To find a crystal with an effective electron mass of 0.13 mₑ (tolerance 0.03 mₑ) among 13 crystals of four elements, we calculated candidates individually with vdW-DF2 in SIESTA. Each structure had been relaxed with PBEsol before the present calculations. For each candidate, the table below lists the minimum direct gap from earlier calculations.

```
candidate   structure  minimum direct gap (eV)
Sr2TiPbO6        I4/m                     1.65
BaSrZr2O6        Amm2                     3.64
MgZnSi2N4          Pc                     4.40
Sc4AlInN6          Cm                     1.24
Al2Ga2SnO8       C2/m                     2.81
SrCaZr2O6        Amm2                     3.99
BaSrSb4O12       P2/m                     2.93
CaCdS2O8         Amm2                     4.09
Al2Ga2InP5        R3m                     1.24
SnPb4TeSe4        R3m                     0.39
HfSiGe2O8        C2/m                     2.21
MgZn4CdO6          Cm                     1.10
TiZn2SnO6          R3                     2.97
```

Among crystals of four elements, a larger minimum direct gap has mostly gone with a larger effective electron mass in earlier results. The search was guided by this relation. For HfSiGe2O8, the first candidate, the calculated effective electron mass is 0.35 mₑ. Next, Sc4AlInN6 was chosen for its smaller minimum direct gap of 1.24 eV, since the previous value was too high. It yields 0.50 mₑ. For Sc4AlInN6, the value departs from the target despite the rule of thumb, showing that the minimum direct gap is not all that matters. We proceeded with the search. With the value above the target, we turned to SnPb4TeSe4, whose minimum direct gap is smaller at 0.39 eV, giving 0.13 mₑ. No other candidates were needed, because this crystal meets the target of 0.13 mₑ within the tolerance.